Target: a band gap of 0.92 eV within 0.10 eV, among 13 crystals of three elements. Each candidate is calculated in turn with PBEsol in ABINIT. Earlier calculations give the formation energy of each candidate:

```
candidate     structure  formation energy (eV/atom)
NaNbO3             P4mm                     -2.5486
Ti3NbO8            Cmmm                     -3.0112
AlBiO3              R3c                     -2.1642
InAlSb2           F-43m                     -0.0850
GaBP2               R3m                     -0.1623
Tl2MoO6           P-31m                     -1.1261
VMoC                R3m                     -0.3024
AlCuAu     half-Heusler                     -0.1047
Ta3NbC4          I4/mmm                     -0.6819
Cr2GeC         P6_3/mmc                     -0.1593
LiYF4            I4_1/a                     -3.8306
VInO4           P-42_1m                     -1.8943
Ga2SbAs           P-4m2                     -0.1897
```

Previous results for crystals of three elements mostly pair a higher formation energy with a smaller band gap, and candidates are chosen accordingly.

First candidate: Cr2GeC, 0.00 eV. Below the target, so a lower formation energy is tried next. Ta3NbC4, at -0.6819 eV/atom, gives 0.00 eV. Since the result falls short, the next pick has a lower formation energy: Tl2MoO6 at -1.1261 eV/atom, yielding 1.02 eV. Close enough to 0.92 eV, so this is the crystal sought.